### Search among films that contain aluminium for a target work function

The aim was to find, among 9 films that contain aluminium, one whose work function is 4.303 eV to within 0.060 eV. I used PBE in VASP and calculated one candidate at a time.

The following table shows, for every candidate, the mean nearest-neighbour distance known from earlier calculations.

| candidate | crystal structure | film | mean nearest-neighbour distance (Å) |
|---|---|---|---|
| La9Al2In(111) | – | 9 Å, Al at the surface | 3.383 |
| Al3Ag2(001) | C2/m | 10.0 Å | 2.676 |
| ZnAl3(111) | Cu3Au type | 11.6 Å | 2.836 |
| Al2PtRh(110) | P4/mmm | 8.8 Å | 2.553 |
| Al2CoPt2(010) | Imm2 | 7.4 Å | 2.448 |
| YAlSi(110) | Cmcm | 3.7 Å | 2.672 |
| AlCo(110) | CsCl type | 12.1 Å | 2.440 |
| Al2CuAg2(001) | Immm | 6.8 Å | 2.665 |
| Al3NiPt(11-20) | P3m1 | 4.1 Å | 2.493 |

For films that contain aluminium, earlier results indicate that a larger mean nearest-neighbour distance mostly goes with a smaller value of work function, and I chose the candidates with this in mind.

For the first candidate, Al3Ag2(001), the work function is 4.152 eV. Too low, so I looked for a smaller mean nearest-neighbour distance and took Al2CuAg2(001) (2.665 Å). The result is 4.321 eV. After two runs, Al2CuAg2(001) meets the target with 4.321 eV.